## Searching crystals of 5 elements for a target band gap

We want to find, among 8 crystals of 5 elements, one with a band gap of 3.045 eV, give or take 0.100 eV. Candidates are calculated one after another with LDA in the unnamed plane-wave code. The volume per atom of each candidate is already known from earlier calculations and is listed below.

<table>
<tr><th>candidate</th><th>volume per atom (Å³)</th></tr>
<tr><td>TaMo2SnSe6S2 (P-6m2)</td><td>20.1</td></tr>
<tr><td>YNbSiGeSe8 (I-4m2)</td><td>24.6</td></tr>
<tr><td>LuNbSiGeO8 (I-4m2)</td><td>10.9</td></tr>
<tr><td>SrCaZrTiO6 (P-42_1m)</td><td>12.0</td></tr>
<tr><td>YNbSiGeO8 (I-4m2)</td><td>11.1</td></tr>
<tr><td>SrCaZr4Sn2O12 (I4/mmm)</td><td>13.8</td></tr>
<tr><td>Ge2Pb2Te3Se2S (Cm)</td><td>25.8</td></tr>
<tr><td>YNbSiGeS8 (I-4m2)</td><td>21.0</td></tr>
</table>

Earlier results for crystals of 5 elements show that those with a larger volume per atom mostly have a smaller band gap, which guides the choice. A first calculation, for SrCaZr4Sn2O12, yields a band gap of 2.687 eV. Since the value is too low, a crystal with a smaller volume per atom comes next. That is SrCaZrTiO6, at 12.0 Å³, and it yields 2.128 eV. For SrCaZrTiO6, the result moves away from the target, which the rule of thumb did not lead us to expect. Other factors besides the volume per atom must play a part, so the search goes on. Since the value is too low, a crystal with a smaller volume per atom comes next. That is LuNbSiGeO8, at 10.9 Å³, and it yields 3.075 eV. That matches the target of 3.045 eV, and the search stops after three runs.